### A search among crystals of space group Cm for a given band gap

It is asked which of 9 crystals of space group Cm has a band gap of 3.1 eV, within 0.1 eV. The band gap is calculated with PBEsol in GPAW for one candidate at a time. Prior to these calculations, the structures had been relaxed with PBE.

The mean atomic mass of each candidate is already known and is listed in the table below.

\begin{tabular}{lr}
\hline
candidate & mean atomic mass (u) \\
\hline
Al3In3Sb4AsP & 84.9 \\
Al2Ga2SbAs3 & 67.5 \\
CuRh & 83.2 \\
AlIn3O6 & 46.7 \\
ScAlGaInSe6 & 73.0 \\
Al8SiGe2C3 & 30.4 \\
MgSn4Te2Se3 & 99.1 \\
AlGa2InS6 & 47.4 \\
Al2Ga2SiO8 & 26.9 \\
\hline
\end{tabular}

The selection makes use of the observation, from earlier results for crystals of space group Cm, that a higher mean atomic mass is mostly accompanied by a smaller band gap. A value of 1.0 eV results for AlGa2InS6, the first candidate. To raise the result, a crystal with a lower mean atomic mass is required, and Al2Ga2SiO8, with 26.9 u, is selected. It gives 3.1 eV. This crystal meets the target of 3.1 eV within the tolerance and is thus the one that was sought. The search required two runs.